Among 15 crystals that contain gallium, we look for a formation energy of −2.6891 eV/atom, allowing 0.0900 eV/atom. Candidates are calculated one after another with AM05 in SIESTA. Earlier calculations give the volume per atom of each candidate, listed below.

```
candidate          volume per atom (Å³)
SrGa3Pt (I4mm)                   20.242
AlGaO3 (Cm)                      10.069
AlGa7Sb4As4 (Pm)                 26.236
Y2Ga3N5 (R-3m)                   11.461
GaAg2Au (P-6m2)                  16.747
AlGa2As3 (Cm)                    23.308
Al2GaInN4 (P-4m2)                11.923
LuGaO3 (R3c)                     11.315
GaAgTe2 (I-42d)                  30.828
Ga5AsN4 (I-4m2)                  13.440
GaInN2 (P3m1)                    13.628
Al3GaTe2Se2 (C2)                 24.992
BaGa3Pt (I4mm)                   21.451
AlGa3H12 (R-3m)                  12.459
AlGa3In4N8 (Pm)                  13.476
```

Among crystals that contain gallium, a larger volume per atom has mostly gone with a higher formation energy in earlier results. We use this to pick candidates. The first candidate is GaAgTe2, with a formation energy of −0.2108 eV/atom. To bring the value down, the search moves to a smaller volume per atom and takes LuGaO3 (11.315 Å³), which gives −2.6900 eV/atom. The search ends here, since this crystal is the one that matches −2.6891 eV/atom.